We look for the share of Sr replaced by Ba at which Sr2SnO4 (Cmce) has a band gap of 3.55 eV. A difference of 0.01 eV is allowed. The runs use r2SCAN in VASP 6.6.1. Only a fixed set of settings can be used. These are 0, 25, 50, 75 and 100 %.

The first setting is 75 %. It gives 3.44 eV. Too low. With only one point, the direction is unclear. A run at 50 % gives 3.46 eV. The step helped, but too little. A run further on, at 25 %, gives 3.55 eV. The result lies within the tolerance of the target value. We stop.